Among 11 crystals that contain iron, we look for one whose mean nearest-neighbour distance comes to 2.053 Å, with a tolerance of 0.020 Å. We compute the mean nearest-neighbour distance candidate by candidate, using vdW-DF-C09 in SIESTA. For every candidate, the mean atomic mass is already known. The table shows these values.

| candidate | mean atomic mass (u) |
|---|---|
| Mn3Fe3Sn2 (P-6m2) | 71.22 |
| Ti2FeTe3Se (Cm) | 87.62 |
| NbFeO4 (I-4m2) | 35.46 |
| Ti3Fe3Sn2 (P-6m2) | 68.57 |
| SrFeO3 (cubic perovskite) | 38.29 |
| Fe3Si (Cu3Au type) | 48.91 |
| Fe3Ni3Sn2 (P-6m2) | 72.63 |
| ScFeBi2O6 (R-3) | 61.48 |
| FeMoPbP (Pm) | 97.49 |
| CaFeCO2 (P4/mmm) | 27.99 |
| SrFeCO2 (P4/mmm) | 37.49 |

Earlier results for crystals that contain iron show that those with a higher mean atomic mass mostly have a larger mean nearest-neighbour distance. I use this to guide the choice.

We begin the search with Ti3Fe3Sn2. Its mean nearest-neighbour distance comes out as 2.625 Å.

Because the result is too high, we move to a lower mean atomic mass and choose CaFeCO2 (27.99 u). Its result is 2.022 Å.

A straight line through the last two results places the target at a mean atomic mass of about 30.08 u. Of the remaining candidates, NbFeO4 comes closest (35.46 u), and it gives 1.977 Å.

For NbFeO4, the result departs from the target, which the rule of thumb does not predict. Other factors besides the mean atomic mass play a role, so we continue. With the result below the target, we turn to a higher mean atomic mass. The candidate SrFeO3 has a mean atomic mass of 38.29 u and gives 2.055 Å.

The search stops here, after four runs, because this crystal meets the target closely enough.